Which of the crystals of four elements has the minimum direct gap we want

We're looking through 13 crystals of four elements for a minimum direct gap of 4.8 eV, with a tolerance of 0.1 eV. The minimum direct gap of each candidate is calculated with PBE0@PBE in GPAW as we go. Just so it's clear where the structures come from, they had been relaxed with PBEsol beforehand, not with the method used for these values.

For every candidate, we already know the mean atomic mass, listed here:

```
candidate             mean atomic mass (u)
RbLaAsCl (R3m)                        83.7
MgZn2CdTe4 (Pm)                       97.2
LiCdPO4 (Pnma)                        30.6
CaZnCd2O4 (Amm2)                      49.3
SrLi4Se2Cl2 (P4/mmm)                  38.2
Al4GaInN6 (P3m1)                      31.4
Ba2TaBiO6 (R-3)                       76.1
Zr2HfSiO8 (I-4)                       43.1
BaSrLi2Br6 (P4/mmm)                   71.8
Na3CaYSe4 (P-43m)                     57.1
AuSbP2O7 (C2)                         44.8
BaCdSbF (P4/nmm)                      97.6
MgZn2AsP (P3m1)                       52.2
```

So for crystals of four elements, earlier results say the mean atomic mass and the minimum direct gap mostly move in opposite directions. A higher mean atomic mass tends to mean a smaller minimum direct gap, and we pick on that basis.

The search opens with CaZnCd2O4, with a minimum direct gap of 2.6 eV. This undershoots. The search turns to LiCdPO4, whose mean atomic mass is lower at 30.6 u. The result is 5.9 eV. A straight line through the last two results puts the target at a mean atomic mass of about 36.8 u. Of the candidates left, SrLi4Se2Cl2 is nearest, at 38.2 u, and gives 4.9 eV. So the search is over, since this crystal is the one being looked for.